The pressure at which the lattice parameter c of BiFeO3 (R3c) reaches 13.80 Å, within 0.02 Å, was determined from PET-OMat-S calculations performed with UPET 0.3.1. Runs can be performed only at the settings 0, 1.5, 3, 4.5 and 6 GPa, and no intermediate values are accessible.

At 0 GPa, a value of 14.10 Å was obtained.
The value obtained so far was too high. Since pressure usually shortens the lattice parameters, the search moved to 1.5 GPa, which gave 13.98 Å.
Since the previous change was insufficient though correct in direction, the next run was made further on, at 4.5 GPa, yielding 13.79 Å.
The target of 13.80 Å is thus met within the tolerance, and the search was concluded after three runs.
Interpolation between the runs places a value of exactly 13.80 Å at about 4.34 GPa.